Searching crystals that contain aluminium for a target formation energy

Which of 14 crystals that contain aluminium has a formation energy of -0.75 eV/atom, within 0.05 eV/atom? Candidates are calculated one at a time with PBE in SIESTA.

Previous calculations give these mean nearest-neighbour distances for the candidates.

| candidate | structure | mean nearest-neighbour distance (Å) |
|---|---|---|
| Al3GaAs2N2 | Fmm2 | 2.1199 |
| AlGa5Sb3P3 | R3 | 2.4851 |
| AlAgRhRu | F-43m | 2.6870 |
| Al3PN2 | I-4m2 | 2.0203 |
| Al2In | CdI2 type | 2.9301 |
| Al3Ga4As4N3 | R3m | 2.1532 |
| AlBAs2 | P3m1 | 2.2182 |
| CaAlSi | P-6m2 | 2.7130 |
| AlMo2N3 | R32 | 2.1015 |
| GaAlN2 | R-3m | 2.0792 |
| TiAlW4 | Cmme | 2.7244 |
| Al6SbN5 | Cm | 1.9494 |
| AlCo2CuO4 | C2/m | 1.9051 |
| NbAlW | P-6m2 | 2.6957 |

Previous data on crystals that contain aluminium link a larger mean nearest-neighbour distance to a higher formation energy in most cases, and that steers which candidate comes next.

1. AlBAs2 is calculated first and gives -0.02 eV/atom.
2. Above target, so the next pick is AlCo2CuO4, whose mean nearest-neighbour distance, 1.9051 Å, is smaller. Result: -1.01 eV/atom.
3. A linear estimate from the last two results places the target near a mean nearest-neighbour distance of 1.9873 Å. The closest remaining candidate is Al3PN2 (2.0203 Å), which gives -0.98 eV/atom.
4. Below target, so the next pick is Al3Ga4As4N3, whose mean nearest-neighbour distance, 2.1532 Å, is larger. Result: -0.31 eV/atom.
5. The linear estimate from the last two results is a mean nearest-neighbour distance of about 2.0659 Å. Of the crystals left, GaAlN2, at 2.0792 Å, is nearest, and it gives -0.77 eV/atom.

That matches the target within tolerance, and the search ends with this crystal.